This search covers 12 crystals of space group R-3m. The target minimum direct gap is 2.183 eV, within 0.200 eV. Candidates are calculated one after the other with r2SCAN in the unnamed plane-wave code. These calculations start from structures relaxed with another method, PBEsol. The mean atomic mass is already known for each candidate:

```json
[
  {"candidate": "LiAlO2", "mean atomic mass (u)": 16.48},
  {"candidate": "AlCuO2", "mean atomic mass (u)": 30.63},
  {"candidate": "ScGaIn2N4", "mean atomic mass (u)": 50.04},
  {"candidate": "HfSn3O8", "mean atomic mass (u)": 55.22},
  {"candidate": "NaCoO2", "mean atomic mass (u)": 28.48},
  {"candidate": "Cd4SeS3", "mean atomic mass (u)": 78.10},
  {"candidate": "Zr3HfO8", "mean atomic mass (u)": 48.35},
  {"candidate": "Mg3ZnO4", "mean atomic mass (u)": 25.29},
  {"candidate": "SnPb4Se5", "mean atomic mass (u)": 134.24},
  {"candidate": "CuAgI2", "mean atomic mass (u)": 106.30},
  {"candidate": "Ca2NCl", "mean atomic mass (u)": 32.40},
  {"candidate": "CuAgCl2", "mean atomic mass (u)": 60.58}
]
```

Among crystals of space group R-3m, a higher mean atomic mass mostly goes with a smaller minimum direct gap, according to earlier results. We use this to choose the next candidate.

Start with CuAgI2. The run gives 0.296 eV. Too low. So the next candidate has a lower mean atomic mass. This is Cd4SeS3, at 78.10 u. Result: 0.504 eV. This is too low. The next choice is Zr3HfO8, whose mean atomic mass is lower, at 48.35 u. It gives 4.283 eV. A straight line through the last two results puts the target at a mean atomic mass of about 64.88 u. Closest among those left is CuAgCl2 (60.58 u), which gives 0.680 eV. A straight line through the last two results puts the target at a mean atomic mass of about 55.48 u. Of the candidates left, HfSn3O8 comes nearest with 55.22 u, and it gives 2.486 eV. Search ended. Based on the results so far and the search rule, the wanted crystal should have a mean atomic mass between 55.22 u and 60.58 u. No untried candidate lies in this range. The closest result was that of HfSn3O8, with 2.486 eV.